**Search for the pressure that gives Si3GeC4 (Pmm2) a target lattice parameter b**

The question is at which pressure the lattice parameter b of Si3GeC4 (Pmm2) reaches 2.8389 Å, within 0.0020 Å. Calculations with rev-vdW-DF2 in VASP answer it. The set of accessible settings is limited to 0, 1, 2 and 4 GPa.

The first setting is 4 GPa. It yields 2.8233 Å.

The last result was too low. It follows from physics that pressure usually shortens the lattice parameters. The search accordingly proceeds to 2 GPa. The run gives 2.8383 Å. The condition is fulfilled. No further runs are needed.